# A crystal with the wanted electron affinity among films that contain oxygen

The task is to find, among 12 films that contain oxygen, one with an electron affinity of 3.39 eV within 0.20 eV. The electron affinity is calculated with PBE in SIESTA 5.4.2, candidate by candidate. The table lists the mean nearest-neighbour distance of each candidate as obtained in earlier calculations.

| candidate | crystal structure | film | mean nearest-neighbour distance (Å) |
|---|---|---|---|
| ZrO2(101) | P4_2/nmc | 11.8 Å | 2.07 |
| Zr3Hf2O10(100) | – | 9 Å, Hf at the surface | 2.07 |
| Mg2CdO3(110) | I4/mmm | 4.4 Å | 2.14 |
| Ba2CuO3(010) | Immm | 8.2 Å | 2.17 |
| Ta3In3Se4O8(001) | – | 8 Å, Se at the surface | 2.11 |
| ScInCdO4(11-20) | R3m | 7.0 Å | 2.10 |
| GeO2(100) | P4_12_12 | 10.0 Å | 1.79 |
| BaWO4(001) | I4_1/a | 9.7 Å | 1.96 |
| Sr2SO(11-20) | R-3m | 7.8 Å | 2.51 |
| HfTiO4(100) | Pmn2_1 | 5.8 Å | 1.85 |
| MgO(001) | rock salt | 12.7 Å | 2.13 |
| Na2O(111) | antifluorite | 12.8 Å | 2.43 |

In earlier results for films that contain oxygen, the electron affinity is mostly smaller where the mean nearest-neighbour distance is larger. This is used to pick candidates.

1. We start with GeO2(100). Its electron affinity comes out as 5.38 eV.
2. Above target. The next candidate, ZrO2(101), has a larger mean nearest-neighbour distance of 2.07 Å and gives 3.08 eV.
3. Below target. The next candidate, BaWO4(001), has a smaller mean nearest-neighbour distance of 1.96 Å and gives 2.15 eV.
4. BaWO4(001) breaks the rule of thumb, moving the result away from the target. So mean nearest-neighbour distance is not all that counts, and the search goes on. Since the value is too low, we pick HfTiO4(100), whose mean nearest-neighbour distance is smaller at 1.85 Å. The result is 3.44 eV.

With the target, 3.39 eV, met, this is the crystal sought. The search ends after four runs.